# The biaxial strain in the (100) plane at which TiVO4 (Cmmm) reaches a target mean nearest-neighbour distance

The aim here is to find the biaxial strain in the (100) plane that gives TiVO4 (Cmmm) a mean nearest-neighbour distance of 1.951 Å within 0.001 Å. All calculations were done with PBE in VASP 6.6.1. Only -0.75, 0, +0.75 and +1.5 % can be used as settings.

The first run, at 0 %, gives 1.937 Å. The value so far is too low. Since stretching a crystal usually moves its atoms apart, I moved to +1.5 %, which gave 1.952 Å.

This is within the tolerance of the target, so I stopped the search here. Interpolated between the calculated points, the setting for exactly 1.951 Å is roughly +1.400 %.